Share of S replaced by Se and the lattice parameter c of Li2MgSnS4 (Pc)

At which share of S replaced by Se does Li2MgSnS4 (Pc) reach a lattice parameter c of 10.3394 Å, to within 0.0200 Å? This is settled by PBEsol calculations run in GPAW. Available settings for the runs: 0, 12.5, 50, 75 and 100 %, and no others.

At 0 %, the first calculation returns 10.2788 Å. Since the opening run already used the extreme setting and fell short, the search can only move one way from here. Running 50 % next: 10.5530 Å.

Fitting a straight line to the last pair of runs points to about 11 %. At 12.5 %, the nearest setting on offer, the result is 10.3382 Å. This meets the tolerance. Search finished.